Among 13 crystals that contain molybdenum, a crystal with a degree of spin polarisation near the Fermi level of 100 %, within 1 %, is sought. The candidates are calculated individually with PBE in CP2K 2026.2. The structures used here are those obtained from an earlier relaxation with PBEsol.

The table below gives the known mean atomic mass for every candidate.

| candidate | mean atomic mass (u) |
|---|---|
| CoMoGe (P-62m) | 75.84 |
| InFeMo (I4mm) | 88.87 |
| VMoSi (half-Heusler) | 58.33 |
| AlCo2Mo (P4/mmm) | 60.20 |
| Ga2Fe3Mo3 (R-3m) | 74.35 |
| Co3Ru2Mo (P3m1) | 79.15 |
| Mn3MoGe4 (R3) | 68.91 |
| Fe3Mo3Sn2 (Amm2) | 86.60 |
| MgFeCuMo (P4mm) | 59.91 |
| ZrIrMo2Si4 (Pm) | 73.46 |
| FeMo2B2 (P4/mbm) | 53.87 |
| CrMoN2 (P3m1) | 43.99 |
| KLiMoCl6 (F-43m) | 39.41 |

The selection is guided by a trend seen in earlier results for crystals that contain molybdenum: those with a higher mean atomic mass tend to have a lower degree of spin polarisation near the Fermi level. CoMoGe is calculated first. Its degree of spin polarisation near the Fermi level is 19 %. The last value being too low, KLiMoCl6 follows, with a lower mean atomic mass of 39.41 u. It returns 100 %. The search concludes with KLiMoCl6, which gives 100 %. In all, two runs were made.